The target is a volume per atom of 21.17 Å³ for ReMoTe2S2 (Imm2), within 0.03 Å³, and the setting to find is the biaxial strain in the (001) plane. The runs used PBEsol in VASP. The available settings for runs are -1.6, -0.8, 0, +0.8 and +1.6 %, and no others.

I started at -1.6 %, which gives 21.01 Å³. The value so far is too low. Since stretching a crystal usually gives it more volume, the next run was 0 %, which gave 21.33 Å³. From a straight line through the last two points, the target falls at about -0.80 %. At -0.8 %, the nearest setting, the result is 21.17 Å³. This lies within the tolerance of the target, which ends the search.